We want to find, among 10 films that contain hafnium, one whose band gap is 4.54 eV to within 0.20 eV. Each candidate is calculated in turn with PBEsol in Quantum ESPRESSO.

The table below collects the mean nearest-neighbour distance for every candidate, taken from earlier calculations.

| candidate | crystal structure | film | mean nearest-neighbour distance (Å) |
|---|---|---|---|
| BaHfAg2O4(010) | C2/m | 6.8 Å | 2.063 |
| HfSnS4(010) | Pc | 6.3 Å | 2.447 |
| HfO2(101) | P4_2/nmc | 8.8 Å | 2.079 |
| HfN(10-10) | NiAs type | 10.8 Å | 2.210 |
| HfTiN2(110) | P4/mmm | 6.6 Å | 2.119 |
| Hf2NbN3(001) | Immm | 4.7 Å | 2.167 |
| Hf2TiN3(001) | Immm | 4.7 Å | 2.143 |
| HfSiO4(110) | I4_1/amd | 11.6 Å | 1.716 |
| HfC(001) | rock salt | 9.2 Å | 2.256 |
| ZrHfO4(100) | Cmmm | 13.7 Å | 2.015 |

For films that contain hafnium, earlier results suggest that the mean nearest-neighbour distance and the band gap mostly move in opposite directions, so those with a larger mean nearest-neighbour distance tend to have a smaller band gap. This guides the choice.

1. Starting with HfC(001), the band gap is 0.00 eV.
2. Below target. The next choice is HfSiO4(110), with a smaller mean nearest-neighbour distance of 1.716 Å. Its result is 4.60 eV.

This crystal therefore fulfils the search, which ends after two runs.